# In search of the right biaxial strain in the (0001) plane: the in-plane stress of Ba2TaBiO6 (R-3)

The aim here is to find the biaxial strain in the (0001) plane at which Ba2TaBiO6 (R-3) attains an in-plane stress of -4.51 GPa, to within 0.40 GPa. The answer comes from calculations with revTPSS, run in VASP. Calculations are available only at the following settings: -2, -1, +1 and +2 %.

An initial run is made at +2 %, and it gives 4.49 GPa.

It is well established that more stretching needs more tensile stress. As the current result was too high, the setting +1 % was the sensible next choice, and it returned 2.26 GPa.

A straight line through the previous two results meets the target at approximately -2.0 %. Running at the nearest available setting, -2 %, gives -4.36 GPa.

This meets the target within the tolerance, and three runs were needed in all.